We want the band gap of SnSeS (single layer) to come to 1.822 eV, within 0.008 eV, by changing the biaxial strain in its plane. Calculations with HSE06 in VASP 6.6.1 show when it does. The crystal structures were relaxed beforehand with another method, PBEsol. Keep in mind that runs can be done at 0, +1, +2 and +3 % and nowhere in between.

The first run, at +1 %, gives 1.763 eV. That is too low, and one run does not show which way to go, so we try 0 %. It gives 1.699 eV.

From the last two runs, a linear estimate puts the target at about +1.9 %. At +2 %, the nearest available setting, the result is 1.825 eV. The result is within the tolerance, so no more runs are needed. The search took three runs.